**Tuning the transverse strain of Al3Rh (Cu3Au type) through the strain along [111] under uniaxial stress**

I ask at which strain along [111] under uniaxial stress the transverse strain of Al3Rh (Cu3Au type) reaches 0.557 %, within 0.070 %, and answer this with PET-OMat-S calculations in UPET. Calculations were feasible at -2, -1, +1 and +2 % and at no other setting.

My first run, at +1 %, gives -0.331 %.

At this point my result was too low. It is known that a crystal that is stretched in one direction usually shrinks across it, so the next setting I chose was -1 %, and it yielded 0.343 %.

From a linear estimate based on the last two runs, I expect the target near -1.6 %. I run the closest available setting, -2 %, and obtain 0.698 %.

I end this search without a suitable setting. The target of 0.557 % falls between the results of the neighbouring settings -2 % and -1 %, and both lie outside the tolerance. The better of them is -2 %, giving 0.698 %. A straight-line estimate between them puts the target near -1.6 %.